Biaxial strain in the (0001) plane required for a chosen elastic constant C11 in SiGe (P-3m1)

Target: an elastic constant C11 of 150.10 GPa for SiGe (P-3m1), to within 1.00 GPa, by varying the biaxial strain in the (0001) plane. Calculations were done with PBEsol in Quantum ESPRESSO. Calculations can only be run at the following settings: 0, +1, +2 and +3 %.

At 0 % the result is 158.25 GPa.

Starting from an extreme setting gave a value above the target. That leaves only the settings on one side, and +2 % comes next, at 140.89 GPa.

A straight line through the last two runs reaches the target at about +0.9 %. The nearest available setting is +1 %, which gives 149.79 GPa.

This is close enough to 150.10 GPa, and the search ends after three runs.